## Tuning the volume per atom of Cr (bcc) by share of Cr replaced by W

Calculations with PBEsol in VASP are used to find the share of Cr replaced by W at which the volume per atom of Cr (bcc) comes to 15.65 Å³, to within 0.20 Å³. Calculations are available only at 0, 25, 50, 75 and 100 %.

The search begins at 75 %, where the result is 14.68 Å³.

This is below the target. As a single run does not show which direction to take, a second run is made at 25 %. It gives 12.36 Å³.

The last two results, joined by a straight line, point to about 96 %. The nearest available setting is used, at 100 %, and gives 15.72 Å³.

With this result inside the tolerance, the search is complete after three runs.